## Identification of a crystal with a prescribed effective electron mass among crystals that contain gallium

Calculations with PBE in GPAW are performed on one candidate at a time to find which of 11 crystals that contain gallium has an effective electron mass of 0.066 mₑ, within 0.008 mₑ. Prior to these calculations, the structures were relaxed with PBEsol. Values of the minimum direct gap are available from earlier calculations for all candidates and are collected in the table below.

```
candidate      structure  minimum direct gap (eV)
Ga4InN5              I-4                      1.3
AlGaAg2S4            I-4                      1.5
MgZnGa4O8          F-43m                      3.0
Al2Ga2Bi2S9         Pbam                      1.3
GaIn5P6             P3m1                      0.6
Y3AlGa2N6             Cm                      2.0
AlGa2In3N6            Cm                      0.7
YGaN2              P-4m2                      1.8
AlGaTlP3            Imm2                      0.9
LuAlGa2O6             R3                      3.3
ScAlGa4In2O12         P1                      2.1
```

Among crystals that contain gallium, a larger minimum direct gap has been found in earlier results to go mostly with a larger effective electron mass, and the selection was guided accordingly.

The first candidate is Ga4InN5, for which an effective electron mass of 0.126 mₑ is obtained. To lower the result, a crystal with a smaller minimum direct gap is selected: AlGa2In3N6 (0.7 eV). Its calculation yields 0.105 mₑ. This result is too high, so a crystal with a smaller minimum direct gap is taken next: GaIn5P6, with a minimum direct gap of 0.6 eV. It gives 0.070 mₑ. The target of 0.066 mₑ is reached within the tolerance, and the search was completed after three runs with this crystal.